Using GPAW with GLLB-SC, the search determines the pressure at which the minimum direct gap of Sr2Cl2O (Cmmm) equals 7.1 eV, within a tolerance of 0.1 eV. Before these calculations, the crystal structures had been relaxed with a different method, r2SCAN. No runs can be made between the listed settings, which are 0, 1.5, 3 and 6 GPa.

At 0 GPa, the starting point, the result is 7.5 eV. With the starting setting at the edge of what is available and its result above the target, the search can only proceed in one direction. It moves to 1.5 GPa, where the calculation returns 7.4 eV. A linear estimate based on the last two runs gives about 6.0 GPa, and the run at the nearest available setting, 6 GPa, results in 7.1 eV. The result is within the tolerance, so the workflow accepts it and stops the search.